### TiN (rock salt): adjusting the strain along [111] under uniaxial stress to reach a set mean nearest-neighbour distance

For TiN (rock salt), we look for the strain along [111] under uniaxial stress at which the mean nearest-neighbour distance comes to 2.1025 Å, allowing a deviation of 0.0004 Å. Each run uses PBEsol in Quantum ESPRESSO. Calculations are available only at the following settings: -0.8, 0, +0.8 and +1.6 %.

A first calculation at +1.6 % returns 2.1080 Å. Recall that stretching a crystal usually moves its atoms apart. The value so far being too high, the next run takes 0 %, and the result is 2.1023 Å. Here the result meets the target within the tolerance, and the search is complete after two runs.